We look for the pressure at which ZrN (rock salt) has a Drude plasma energy of 9.02 eV, within 0.01 eV. All runs use PBEsol in VASP. The available settings are limited to 0, 2, 4, 6 and 8 GPa.

Run 1 at 0 GPa gives 8.92 eV. Since the first run, at an extreme setting, came out too low, settings on only one side are left. Next: 2 GPa, giving 8.96 eV.

Right direction, too short a step. We continue to 4 GPa and get 9.02 eV. That lies within tolerance of the target of 9.02 eV. The search ends after three runs.